**Search over strain along [001] under uniaxial stress for a chosen volume per atom of WMo3Te8 (Pmm2)**

This search sought the strain along [001] under uniaxial stress giving WMo3Te8 (Pmm2) a volume per atom of 25.53 Å³, within 0.02 Å³. All runs used rev-vdW-DF2 with VASP 6.6.1. Runs were possible only at -1, 0, +1 and +2 %.

Run 1 was made at +2 % and gave 25.68 Å³. It is known that stretching a crystal usually gives it more volume. Because the current value was too high, 0 % was chosen next. It gave 25.38 Å³. A linear estimate from the last two runs put the target near +1.0 %. The run at +1 %, the closest setting available, gave 25.52 Å³. This was close enough to 25.53 Å³ to end the search. In total it took three runs.